## Finding the thickness of a film with (100) faces that gives LiBeP (P4/nmm) a desired mean nearest-neighbour distance

Calculations with SevenNet-l3i5+D3(BJ) in SevenNet 0.13.0 are used to determine the thickness of a film with (100) faces at which LiBeP (P4/nmm) reaches a mean nearest-neighbour distance of 2.2569 Å, allowing a deviation of 0.0020 Å. Calculations are available only at 3.6, 5.4, 7.2 and 9 Å, so the answer can be given only in terms of these settings.

The first setting tried is 7.2 Å, which gives 2.2452 Å.

With the value too low and only one point available, it is unclear which way the setting should move, so a further run is made at 3.6 Å, where the result is 2.2090 Å.

The direction of the last step was wrong, and the search accordingly moves to 9 Å, on the other side, where the result is 2.2565 Å.

This lies within the tolerance of the target, and the search therefore ends here.